## Which of the crystals of space group R-3m that contain tellurium has the wanted lattice parameter a

Search among 8 crystals of space group R-3m that contain tellurium for a lattice parameter a of 4.2137 Å, tolerance 0.0050 Å. Each candidate run separately with CHGNet 0.3.0+D3(BJ) in the chgnet package.

Mean atomic mass for all candidates, known beforehand:

| candidate | mean atomic mass (u) |
|---|---|
| MnBi2Te2Se2 | 126.58 |
| Sb2Te3 | 125.26 |
| Bi2Te2S | 141.04 |
| Bi2Te2Se | 150.43 |
| Bi2TeI | 168.12 |
| MnBi2Te4 | 140.47 |
| Sb2Te2Se | 115.54 |
| Bi2Te3 | 160.15 |

We pick using a trend seen before in crystals of space group R-3m that contain tellurium. Those with a higher mean atomic mass mostly have a larger lattice parameter a. The trend is not assumed beyond crystals of space group R-3m that contain tellurium.

1. Began with Bi2Te3, which gives 4.3346 Å.
2. The value is too high. With a lower mean atomic mass of 140.47 u, MnBi2Te4 is next and gives 4.2159 Å.

This is the one. We stop here.